# Selecting from crystals of space group P1 by formation energy

Aim: among 13 crystals of space group P1, find one with a formation energy of -3.531 eV/atom, within 0.090 eV/atom. Candidates are calculated one by one with SevenNet-l3i5 in SevenNet 0.13.0.

Volume per atom of each candidate, from earlier calculations:

```
candidate,volume per atom (Å³)
La9Pd2Pt4,28.20
MgZnSi2P3N,17.63
GaInP2N4O2,12.83
ZrHf3O8,11.83
ScInSiGeO7,12.64
Al2GaInSbAs3,26.87
Mg2Zn2Si4P5N3,16.25
SiGe2SnO8,18.92
Ge2BiSbTe5,33.26
Mg4Hf2SiGeN8,12.98
AlGa3In2Sb3As3,28.73
Mg4Si2GeSnO12,12.35
Mg4SiGeSn2N8,12.89
```

Guide for the search: in crystals of space group P1, earlier results pair a larger volume per atom mostly with a higher formation energy.

Run 1: Al2GaInSbAs3. Result -0.313 eV/atom. The result is too high. The next candidate is ZrHf3O8, with a smaller volume per atom of 11.83 Å³. It gives -3.502 eV/atom. That matches the target within tolerance. The search ends with this crystal.